For TaNb3N4 (P3m1), we look for the pressure at which the density equals 10.28 g/cm³ within a tolerance of 0.01 g/cm³. The answer is found by running PET-OMAD-S calculations in UPET at several settings. Runs can be carried out at 0, 3, 6 and 9 GPa and at no other settings.

The first run, at 0 GPa, gives 10.09 g/cm³.

The value so far was too low, and since pressure raises the density, the search moved to 6 GPa, which gave 10.28 g/cm³. The result falls within the tolerance around the target 10.28 g/cm³, which ended the search after two runs.